Objective: identify which of 10 crystals of space group P3m1 has a Drude plasma energy of 4.876 eV, within 0.100 eV. The Drude plasma energy is calculated with PBEsol in the unnamed plane-wave code, one candidate at a time. Candidate Fermi velocities from earlier calculations are tabulated below.

| candidate | mean Fermi velocity (×10⁵ m/s) |
|---|---|
| WMoSiB | 3.6 |
| TiAl2Rh | 2.1 |
| InCuAuPd | 8.1 |
| NiCuRu2 | 3.2 |
| NbAlCN | 2.3 |
| InAu2Sn | 10.0 |
| Al2CuRh | 5.6 |
| HfWSi | 3.6 |
| CuAgRu | 3.9 |
| NbAlN2 | 3.1 |

For crystals of space group P3m1, earlier results show that those with a higher Fermi velocity mostly have a higher Drude plasma energy. The next candidate is chosen on this basis.

CuAgRu is calculated first. Its Drude plasma energy is 6.290 eV.

The last value is too high. Moving to a lower Fermi velocity, the next candidate is TiAl2Rh, with 2.1 ×10⁵ m/s. It gives 3.709 eV.

Joining the last two results by a straight line gives a Fermi velocity of roughly 2.9 ×10⁵ m/s for the target. The closest candidate left is NbAlN2, with 3.1 ×10⁵ m/s. It gives 3.215 eV.

The value for NbAlN2 is further from the target than before, which the rule of thumb does not predict. Other factors besides the Fermi velocity apply, and the search proceeds. To raise the value, a crystal with a higher Fermi velocity is taken: WMoSiB, at 3.6 ×10⁵ m/s. Its result is 4.919 eV.

This crystal is the one sought. The search is complete.